An effective electron mass of 0.21 mₑ, within 0.02 mₑ, is the target for a search among 12 crystals that contain tin. The calculations use PBEsol in Quantum ESPRESSO 7.5, one candidate after another.

The table gives the minimum direct gap of the candidates, known from earlier calculations.

```
candidate  structure  minimum direct gap (eV)
MgCdSnS3        P3m1                      1.1
Cd4SiSnO8       P2/m                      0.7
Ca2ZrSnO6       Pmm2                      3.0
Li8SiSnO8       Amm2                      3.4
Ge2SnN4           Pm                      1.1
Si5SnC6         P3m1                      2.5
Sr2HfSnO6      Fm-3m                      4.0
HfSnO4          Cmmm                      2.3
LiAlSn2O6         R3                      2.7
HfSnPb2O6       P4mm                      2.6
SiSn3O8         C2/m                      1.4
Ca2TiSnO6       P4mm                      2.7
```

Earlier results for crystals that contain tin show that those with a larger minimum direct gap mostly have a larger effective electron mass. This guides the choice among the candidates.

First comes LiAlSn2O6. Its effective electron mass is 0.30 mₑ.

The result is too high. A crystal with a smaller minimum direct gap follows, HfSnO4 at 2.3 eV, and gives 0.33 mₑ.

Against the rule of thumb, HfSnO4 moved the result away from the target. The minimum direct gap alone does not decide the outcome. To lower the result, a crystal with a smaller minimum direct gap is taken: SiSn3O8 (1.4 eV). Its result is 0.22 mₑ.

This crystal meets the target of 0.21 mₑ within the tolerance and is the one that was looked for.